Here it is shown how one of 9 crystals that contain oxygen can be found with a minimum direct gap within 0.2 eV of 4.5 eV. Each calculation is made with r2SCAN+D3(BJ) in VASP 6.6.1 and covers a single candidate. The table below gives the volume per atom for each candidate, as obtained in earlier calculations.

| candidate | structure | volume per atom (Å³) |
|---|---|---|
| Hg4TeSO8 | P2 | 17.843 |
| In2Ge2O7 | C2/m | 13.050 |
| MgSiO3 | Cmcm | 8.013 |
| LiNbSe2O7 | Cmcm | 13.166 |
| LiLa4AuO8 | Cmmm | 14.541 |
| AlPO4 | I-42m | 11.710 |
| MgGeO3 | Pnma | 9.083 |
| P2O3 | Fd-3m | 16.450 |
| BiClO | P4/nmm | 18.496 |

The choice of candidates can be guided by earlier results for crystals that contain oxygen. In those, the minimum direct gap was mostly smaller when the volume per atom was larger. First, MgSiO3 is calculated, and a value of 6.2 eV is found. This result is too high, so a crystal with a larger volume per atom is chosen next: AlPO4, whose volume per atom is 11.710 Å³. It gives 6.5 eV. With AlPO4, the search has moved away from the target, contrary to the rule of thumb. Volume per atom is thus only a rough guide, and further candidates are tried. A larger volume per atom should bring the value down, so P2O3 is chosen, with 16.450 Å³. Its result is 4.6 eV. The target, 4.5 eV, is met within the tolerance, so the search ends with this crystal after three runs.